# Crystals that contain aluminium with a specified minimum direct gap

Which of the 11 crystals that contain aluminium has a minimum direct gap of 1.54 eV, to within 0.10 eV? Calculations with rVV10 in Quantum ESPRESSO answer this, taking one candidate at a time.

Values of volume per atom for the candidates, from earlier calculations:

```
candidate              volume per atom (Å³)
AlGa2N3 (P3m1)                       11.578
AlAs (wurtzite)                      23.917
AlInP2 (P-4m2)                       23.741
AlN (rock salt)                       8.633
LiAlSi (half-Heusler)                17.654
AlP (R-3m)                           21.684
AlGa2As3 (P3m1)                      24.093
Al2GaInN4 (P-42m)                    12.312
Al4TeSeS2 (P3m1)                     25.434
AlB2N3 (Fmm2)                        10.469
AlAsO4 (I-4)                         16.183
```

Among crystals that contain aluminium, a larger volume per atom has in earlier results mostly gone with a smaller minimum direct gap. The choice of candidates follows this rule.

1. The first candidate is AlGa2N3, with a minimum direct gap of 1.98 eV.
2. The value is above the target, which calls for a larger volume per atom. Al2GaInN4, at 12.312 Å³, gives 1.62 eV.

With this result the crystal matches the target of 1.54 eV within the tolerance, and the search stops.